Here the question is which crystal among 9 crystals that contain niobium reaches a band gap of 4.143 eV, within 0.050 eV. We calculate the band gap candidate by candidate with G0W0@PBE in VASP. All calculations start from structures that were relaxed with PBE+D3(BJ) in a previous step.

For each candidate we already know the mean atomic mass, as listed below.

| candidate | structure | mean atomic mass (u) |
|---|---|---|
| KNbSb2O6 | P4mm | 47 |
| LiNbSb2O6 | P4mm | 44 |
| ScNbP2I2 | Pm | 76 |
| ScNbP2Br2 | Pm | 60 |
| NbSe2Br2 | C2/m | 82 |
| NbCl4 | C2/m | 47 |
| TaNbCl8 | C2 | 56 |
| NbBiI8 | C2/m | 132 |
| KNbCl6 | F-43m | 43 |

Among crystals that contain niobium, earlier results show that the band gap is mostly smaller when the mean atomic mass is higher, which gives us a sensible order in which to test the candidates.

We start with ScNbP2Br2, whose band gap comes out as 1.252 eV.

Because the value is below the target, we look for a lower mean atomic mass and take LiNbSb2O6 (44 u). Its result is 1.225 eV.

The result for LiNbSb2O6 moved away from the target, against the rule of thumb, so the mean atomic mass is not all that counts. We continue the search. Since we are below the target, the next candidate should have a lower mean atomic mass. We choose KNbCl6, whose mean atomic mass is 43 u, and get 4.166 eV.

The search among the crystals is complete, since this one meets the target of 4.143 eV.